The question is at which shear strain between [100] and [010] the mean nearest-neighbour distance of TaWMoSi6 (Cm) reaches 2.6166 Å, within 0.0020 Å. I approached it with PBEsol calculations in VASP. The available settings are limited to 0, +1.5, +3 and +4.5 %, so the answer has to be taken from among these.

At +3 %, the calculation gives 2.5913 Å. Too low, but with only one run the direction is unknown. A run at +4.5 % gave 2.5740 Å. Drawing a straight line through the two most recent points puts the target near +0.8 %, so the next run is at +1.5 %, the closest setting available, and it yields 2.6071 Å. Linearly, the target would be reached at about +0.6 %. The nearest setting available is 0 %, and it yields 2.6179 Å. With the result inside the tolerance, the search stops at this point.